### Tuning the mean nearest-neighbour distance of Ga2TeSe (R3m) by pressure

We looked for the pressure at which the mean nearest-neighbour distance of Ga2TeSe (R3m) comes to 2.4771 Å, allowing a tolerance of 0.0020 Å. Each run used PBE+D3(BJ) in VASP 6.6.1. Calculations are available only at the following settings: 0, 1, 2 and 3 GPa.

The search begins at 0 GPa, which gives 2.5125 Å.

The value so far is too high. Since pressure usually brings the atoms closer together, the next setting to try is 1 GPa, which gives 2.5000 Å.

A straight line through the last two runs reaches the target at about 2.8 GPa. The nearest available setting is 3 GPa, which gives 2.4780 Å.

The search is finished: the result lies within the tolerance, reached in three runs.

For reference, here are the runs from this entry in the order in which they were done.

```
pressure (GPa),mean nearest-neighbour distance (Å)
0,2.5125
1,2.5000
3,2.4780
```